For MgTiB4 (P6/mmm), the share of B replaced by C was sought at which the lattice parameter c equalled 6.7839 Å to within 0.0200 Å. The lattice parameter c was calculated with SevenNet-0 using SevenNet 0.13.0. Runs were possible only at the following settings: 0, 2.78, 6.25 and 25 %.

The search began at 25 %, where the result was 7.0449 Å. Because the opening run sat at an extreme of the range and its result exceeded the target, the search continued from the one side left open. Setting 6.25 % was tried next and yielded 6.7874 Å. With 6.7874 Å at 6.25 %, the target of 6.7839 Å was met. In total, two runs were made.